# Which of the crystals of space group I-4 has the wanted band gap?

Among 16 crystals of space group I-4, the one with a band gap of 1.520 eV is to be found, to within 0.200 eV. The candidates are calculated one at a time in GPAW with local orbitals with PBEsol. The following table lists the mean atomic mass of each candidate, which is already known.

```
candidate    mean atomic mass (u)
Cu2HgSnSe4                  95.28
ZnBeGeSnP4                  48.70
Al4Sb2AsP                   57.17
Cu2HgSnTe4                 119.60
GeSnSe4                     84.54
HfSiGeSnO8                  43.83
Be2GeSnP4                   41.66
SiGeSn2O8                   38.84
In2CdSe4                    93.99
Hf2SiGeO8                   48.81
AlNO4                       17.50
Cu2HgSnS4                   71.83
AlGaInBiSb4                113.44
Al4SbAs2P                   51.31
CaCu2GeTe4                  93.77
LiGa2CuS4                   42.27
```

The choice of candidates can be guided by earlier results for crystals of space group I-4. In those, the band gap was mostly smaller when the mean atomic mass was higher. First, ZnBeGeSnP4 is calculated, and a value of 0.867 eV is found. The result lies below the target. For this reason SiGeSn2O8 is taken next, as its mean atomic mass is lower (38.84 u). A value of 1.437 eV is obtained. This result lies within the tolerance, and the search among the crystals is stopped here after two runs.